**ScGa3O6 (Cm): adjusting biaxial strain in the (001) plane to reach a set volume per atom**

Runs with PET-OMAD-S in UPET 0.3.1 search for the biaxial strain in the (001) plane that brings the volume per atom of ScGa3O6 (Cm) to 10.83 Å³, within 0.02 Å³. The available settings are 0, +1, +2 and +3 %, and nothing in between can be run.

A first calculation at 0 % returns 10.57 Å³.

The value so far is too low. Since stretching a crystal usually gives it more volume, the next setting is +2 %. It gives 10.82 Å³. This lies within the tolerance. Done in two runs.